This protocol describes a search through 10 crystals that contain vanadium for a density of 8.63 g/cm³, within 0.30 g/cm³. The candidates are calculated one by one with UPET at the PET-OMat-S level. The following table gives the known mean atomic mass of the candidates.

| candidate | mean atomic mass (u) |
|---|---|
| Li2VBiS6 (R-3) | 46.62 |
| Hf2VC3 (P-3m1) | 73.99 |
| VFeNi6 (Fm-3m) | 57.37 |
| V6AlSiC4 (P-6m2) | 34.06 |
| TiV2W (Heusler) | 83.40 |
| VO2 (I4/mmm) | 27.65 |
| Zr2VCN2 (Immm) | 45.57 |
| Ti2NbVO8 (C222) | 30.63 |
| TaVS5 (I4mm) | 56.03 |
| VMn2Sn (Heusler) | 69.88 |

Previous results for crystals that contain vanadium suggest a rule we can use here: a higher mean atomic mass mostly comes with a higher density. We pick candidates accordingly. For V6AlSiC4, the first candidate, the density is 5.22 g/cm³. That is too low, so a crystal with a higher mean atomic mass is next: TaVS5, with a mean atomic mass of 56.03 u. It gives 2.89 g/cm³. The result for TaVS5 moved away from the target, against the rule of thumb. So the mean atomic mass is not all that counts. We continue the search. We are below the target and go to a higher mean atomic mass: the calculation for TiV2W, with a mean atomic mass of 83.40 u, yields 9.32 g/cm³. A straight line through the last two results puts the target at a mean atomic mass of about 80.46 u. Of the remaining candidates, Hf2VC3 (73.99 u) comes nearest. It gives 10.87 g/cm³. Contrary to the rule of thumb, Hf2VC3 took us further from the target. The mean atomic mass evidently does not decide everything, and the search goes on. Since we are above the target, we move to a lower mean atomic mass. VFeNi6, at 57.37 u, gives 8.56 g/cm³. Hence this crystal is the one we set out to find, and the search ends.